# Share of Ni replaced by Ti and the lattice parameter c of Al3NiPt (P3m1)

Calculations with PBEsol in VASP show at which share of Ni replaced by Ti the lattice parameter c of Al3NiPt (P3m1) comes to 5.0597 Å, within 0.0200 Å. The calculations can be done at 0, 33.3, 66.7 and 100 % only.

The first run, at 66.7 %, gives 5.1876 Å.

This value is too high. With only one run, the direction is open. A second run at 33.3 % gives 5.0734 Å. This is within the tolerance, and the search ends.